On the strain along [111] under uniaxial stress required for a chosen uniaxial stress in Mn2CdHg (Heusler)

The aim is to find the strain along [111] under uniaxial stress at which Mn2CdHg (Heusler) has a uniaxial stress of −2.605 GPa, to within 0.400 GPa. Each run uses PET-OMat-S in UPET. Results can be obtained at -2.4, -1.2, +1.2 and +2.4 %, but not at intermediate settings.

Run one is made at −2.4 % and gives −3.713 GPa.

So far the result is too low. It is known that more stretching needs more tensile stress. The search therefore moves to −1.2 %, which gives −1.731 GPa. No setting meets the tolerance. The target of −2.605 GPa lies between the results for −2.4 % and −1.2 %, which are neighbouring settings, but neither result is close enough. The closer is −1.2 %, with −1.731 GPa. A straight line between the two results reaches the target at about −1.7 %.